The task is to find which of 10 point defects in crystals that contain molybdenum has a change in volume per atom of 1.3 %, give or take 0.1 %. Each candidate is calculated in turn with PBE+D3(BJ), using GPAW 26.7.0.

Here is the distance to the site's neighbours for each candidate, as found in earlier calculations.

```
candidate    crystal structure                                                              defect  mean distance to neighbours (Å)
WMo3SeS7                  P3m1                                                            16.7% Re                           2.3885
TiMoSeS3                  P3m1                                          Sb-doped, cell of 24 atoms                           2.9226
Mo4TeSeS6                 P3m1                                           P-doped, cell of 36 atoms                           2.4299
Nb2Mo2Se3S5               P3m1                                                            16.7% Sb                           2.9952
Mo3SeS5                     Cm                                                              20% Cl                           2.5383
MoSnSe2S2                 P3m1                                          Sb-doped, cell of 24 atoms                           2.7609
VMoSeS3                   P3m1                                          Sc-doped, cell of 24 atoms                           2.5343
W2Mo2Te3Se5               P3m1                                          Nb-doped, cell of 36 atoms                           2.6523
WMoSe3S                   P3m1  As-doped, −2% biaxial strain in the (0001) plane, cell of 24 atoms                           2.5473
WMo3Te4S4                   Pm                                                               25% P                           2.4154
```

Among point defects in crystals that contain molybdenum, a larger distance to the site's neighbours has mostly gone together with a larger change in volume per atom in earlier results, and the search makes use of this.

The calculation for P-doped Mo4TeSeS6, the first candidate, gives −0.6 %. Too low, so we move to a larger distance to the site's neighbours. The choice is Nb-doped W2Mo2Te3Se5, whose distance to the site's neighbours is 2.6523 Å, and its result is 0.3 %. A straight line through the last two results puts the target at a distance to the site's neighbours of about 2.8994 Å. Of the candidates left, Sb-doped TiMoSeS3 comes nearest (2.9226 Å), and it gives 2.5 %. Joining the last two results with a straight line points to a distance to the site's neighbours near 2.7752 Å. The closest remaining candidate is Sb-doped MoSnSe2S2, at 2.7609 Å, which yields 2.0 %. No crystal turns up at the end of this search. What the calculations have shown, combined with the rule used to pick candidates, is that the right distance to the site's neighbours should fall between 2.6523 Å and 2.7609 Å. None of the candidates still untested has a value in that interval. Among the four runs carried out, Sb-doped MoSnSe2S2 came nearest, at 2.0 %.